In this section I look for the biaxial strain in the (001) plane that brings the minimum direct gap of Zr2HfTiO8 (P-1) to 2.465 eV, within 0.004 eV, with calculations done in VASP 6.6.1 at the PBEsol level. Only the settings -3, -1.5, 0, +1.5 and +3 % were available for the runs.

A first run was made at 0 % and gave 2.491 eV. This value is higher than the target, and to find out which way to go a second run was made at -3 %, which gives 2.520 eV. The last two runs give a straight line that meets the target at roughly +2.7 %, and the run at the closest available setting, +3 %, gives 2.434 eV. A linear estimate from the last two runs puts the target near +0.8 %, so I chose the nearest available setting, +1.5 %, where the result is 2.463 eV. Since this result lies within the tolerance, the search was complete after four runs.